## Locating the biaxial strain in the (010) plane at which Mg6ZnCdO8 (P2/m) attains a target minimum direct gap

At which biaxial strain in the (010) plane does the minimum direct gap of Mg6ZnCdO8 (P2/m) come to 4.261 eV, within 0.008 eV? This question is addressed by HSE06@PBE calculations performed with GPAW 26.7.0. Prior to these calculations, all structures were relaxed using r2SCAN. The search is restricted to the discrete settings 0, +0.5, +1 and +1.5 %.

At 0 %, the first run returns 4.410 eV. With the extreme setting yielding an excessive value in the first run, the remaining candidates all lie on a single side. The subsequent calculation at +1 % returns 4.317 eV. The last two runs, joined by a straight line, indicate a setting of about +1.60 %. The nearest available choice is +1.5 %, returning 4.256 eV. As this matches 4.261 eV within the tolerance, the procedure is complete after three runs.